Screening of oxygen-doped crystals for a target substitution energy

Among 12 oxygen-doped crystals, a crystal with a substitution energy of -1.238 eV, within 0.100 eV, was sought. The substitution energy was calculated for one candidate at a time with PBE in VASP. The table below lists the distance to the site's neighbours of each candidate as known from earlier calculations.

```json
[
  {"candidate": "Li6ClF5", "crystal structure": "P2/m", "defect": "O-doped, cell of 24 atoms", "mean distance to neighbours (Å)": 1.9799},
  {"candidate": "Hf3CN2", "crystal structure": "P-3m1", "defect": "O-doped, cell of 24 atoms", "mean distance to neighbours (Å)": 2.3430},
  {"candidate": "GaAl3N4", "crystal structure": "Pm", "defect": "O-doped, cell of 32 atoms", "mean distance to neighbours (Å)": 2.0253},
  {"candidate": "Al6C3N2", "crystal structure": "R-3m", "defect": "O-doped, cell of 33 atoms", "mean distance to neighbours (Å)": 2.0638},
  {"candidate": "Sc4InN5", "crystal structure": "C2/m", "defect": "O-doped, cell of 30 atoms", "mean distance to neighbours (Å)": 2.3275},
  {"candidate": "Ga2PN", "crystal structure": "P-4m2", "defect": "O-doped, cell of 32 atoms", "mean distance to neighbours (Å)": 2.1867},
  {"candidate": "ZrHf2CN", "crystal structure": "R3m", "defect": "O-doped, cell of 35 atoms", "mean distance to neighbours (Å)": 2.3346},
  {"candidate": "Sc3GaN4", "crystal structure": "Pm", "defect": "O-doped, cell of 32 atoms", "mean distance to neighbours (Å)": 2.2191},
  {"candidate": "Si5GeN8", "crystal structure": "I-4", "defect": "O-doped, cell of 28 atoms", "mean distance to neighbours (Å)": 1.8904},
  {"candidate": "SiGe5N8", "crystal structure": "R-3m", "defect": "O-doped, cell of 28 atoms", "mean distance to neighbours (Å)": 2.0497},
  {"candidate": "Al4PN3", "crystal structure": "Pm", "defect": "O-doped, +1.5% biaxial strain in the (001) plane, cell of 32 atoms", "mean distance to neighbours (Å)": 2.0463},
  {"candidate": "HfC", "crystal structure": "rock salt", "defect": "O-doped, cell of 32 atoms", "mean distance to neighbours (Å)": 2.3735}
]
```

For oxygen-doped crystals, earlier results indicate that the substitution energy tends to be lower when the distance to the site's neighbours is larger. This was used to select the next candidate.

The search starts with O-doped SiGe5N8, which gives -1.043 eV. The result is too high. The next candidate, O-doped Al6C3N2, has a larger distance to the site's neighbours (2.0638 Å) and gives -1.267 eV. The result matches the target of -1.238 eV within the tolerance, so this is the crystal sought.